For Fe2Ni5Pt (Cmmm), the biaxial strain in the (001) plane giving a mean nearest-neighbour distance of 2.4784 Å, within 0.0007 Å, is located through PBEsol calculations in VASP. Permitted settings for the runs are 0, +0.5, +1 and +1.5 %. Intermediate values are not available.

A first calculation at 0 % yields 2.4674 Å. Stretching a crystal usually moves its atoms apart. As the value is too low, +0.5 % is the next setting to try. It gives 2.4729 Å. A straight line through the last two runs reaches the target near +1.00 %. The nearest available setting, +1 %, gives 2.4784 Å. That meets the target within the tolerance. The search stops here after three runs.